The question is which of 13 crystals that contain caesium has a formation energy of −1.58 eV/atom, within 0.06 eV/atom. The formation energy is calculated for one candidate at a time with PBE in GPAW. The candidates and their known mean atomic masses are listed below.

| candidate | structure | mean atomic mass (u) |
|---|---|---|
| CsRbCdSnI6 | P2/m | 121.1 |
| Cs4PBr | R-3m | 107.1 |
| CsNaF3 | cubic perovskite | 42.6 |
| Cs2Sn4Br5Cl5 | Cm | 82.3 |
| CsHf2P2 | I4/mmm | 110.4 |
| CsNaGeAs2 | Ima2 | 75.7 |
| Cs2Au2Br5Cl | Fmm2 | 109.5 |
| CsLaTeSe | Pmm2 | 119.6 |
| Cs2NaAgF6 | I4/mmm | 51.1 |
| Cs4NbBiBr3Cl9 | Cm | 77.3 |
| CsInCl2 | Cmcm | 79.7 |
| CsRb3PbCl6 | R-3c | 73.6 |
| Cs2ZrZn3F12 | R-3m | 43.4 |

The choice of candidate follows a rule for crystals that contain caesium. In earlier results, a higher mean atomic mass mostly came with a higher formation energy.

For Cs2Sn4Br5Cl5, the first candidate, the formation energy is −1.25 eV/atom. This is above the target. The next candidate should have a lower mean atomic mass. The choice is CsRb3PbCl6 (73.6 u), which gives −1.79 eV/atom. The linear estimate from the last two results is a mean atomic mass of roughly 77.0 u. Cs4NbBiBr3Cl9, with 77.3 u, is the closest of those left, and its result is −1.59 eV/atom. The crystal matches the target within the tolerance. No further candidates are needed.